Which of these 13 crystals of space group Immm has a density of 5.9 g/cm³, within 0.1 g/cm³? The density is calculated with PBE in VASP 6.6.1, one candidate at a time. Below is the mean atomic mass of each candidate, known beforehand.

\begin{tabular}{lr}
\hline
candidate & mean atomic mass (u) \\
\hline
In3Sb2N & 100.33 \\
Co2Ni3Si10 & 38.32 \\
Na2PtO2 & 54.61 \\
Ni2Ru3Si10 & 46.76 \\
TaBi2SbO8 & 70.72 \\
TaNbB4 & 52.85 \\
LuAl6Cu6 & 55.24 \\
Zr2HfS6 & 61.48 \\
Cd5SeS4 & 76.93 \\
Zr2NbC3 & 51.90 \\
Mg6SiSn2 & 45.70 \\
Y2TaNbO8 & 48.30 \\
Zr3GeO8 & 39.52 \\
\hline
\end{tabular}

Among crystals of space group Immm, a higher mean atomic mass has mostly gone with a higher density in earlier results. That is a useful guide for picking the next candidate.

A first calculation for Na2PtO2 yields a density of 6.4 g/cm³. To bring the value down, a crystal with a lower mean atomic mass is needed. Y2TaNbO8, with a mean atomic mass of 48.30 u, gives 5.9 g/cm³. That matches 5.9 g/cm³ within the tolerance, so this crystal is the one sought, found after two runs.